# Screening crystals that contain magnesium for a target band gap

Among 9 crystals that contain magnesium, the workflow seeks one with a band gap within 0.200 eV of 0.831 eV, calculating the band gap with LDA in GPAW for one candidate at a time. Structure relaxation was done separately, with PBEsol. The following table gives the mean atomic mass of every candidate, known in advance.

| candidate | structure | mean atomic mass (u) |
|---|---|---|
| MgSiO3 | C2/m | 20.08 |
| MgZnCdO3 | P3m1 | 41.68 |
| MgSO4 | Cmcm | 20.06 |
| Mg4CdTe5 | R3m | 84.76 |
| MgZn2CdS4 | Cm | 49.46 |
| RbLiMgF4 | P4/mmm | 27.53 |
| MgGeN2 | I-42d | 31.24 |
| MgVAsO6 | Cm | 27.35 |
| MgIn4HgS8 | F-43m | 67.19 |

Among crystals that contain magnesium, earlier results show that a higher mean atomic mass mostly goes with a smaller band gap. This guides the choice of candidates.

Starting with MgZnCdO3, the result is 1.077 eV.

To lower the result, MgZn2CdS4 is tried, with a higher mean atomic mass of 49.46 u. It gives 1.793 eV.

Against the rule of thumb, MgZn2CdS4 moved the result away from the target. Mean atomic mass alone does not decide, and the search goes on. Since the value is too high, the next candidate is MgIn4HgS8, whose mean atomic mass is higher (67.19 u). Result: 0.795 eV.

The crystal therefore meets the target 0.831 eV, which completes the search.